Screening crystals of space group P-3m1 for a chosen density

Which of 10 crystals of space group P-3m1 has a density of 4.678 g/cm³, within 0.200 g/cm³? We answer this one candidate at a time. Each calculation uses revPBE in SIESTA. Below, each candidate appears with its known mean atomic mass.

```
candidate    mean atomic mass (u)
MgB2C2                      13.99
YIn2N3                      60.09
In3CuAu2Sn6                126.18
Ca2MgNi3H9                  19.31
MgAl2C2                     20.46
VMoC2                       42.73
RuMoN2                      56.26
CaMg2Ni3H9                  18.26
Ni7RuSi4                    52.02
YSc2N3                      36.81
```

Among crystals of space group P-3m1, a higher mean atomic mass mostly goes with a higher density. Earlier results show this. We use it to pick the next candidate.

We start with VMoC2. The result is 7.034 g/cm³.

The result lies above the target. So we move to a lower mean atomic mass. MgB2C2, with 13.99 u, gives 3.044 g/cm³.

The linear estimate from the last two results is a mean atomic mass of about 25.76 u. The closest remaining candidate is MgAl2C2, with 20.46 u. Its result is 2.873 g/cm³.

MgAl2C2 did not behave as expected. Its value moved away from the target. The mean atomic mass alone does not decide the result. We continue. Since the result is below the target, YSc2N3 is chosen next for its higher mean atomic mass of 36.81 u. Its result is 4.780 g/cm³.

That is the crystal we wanted. The search took four runs.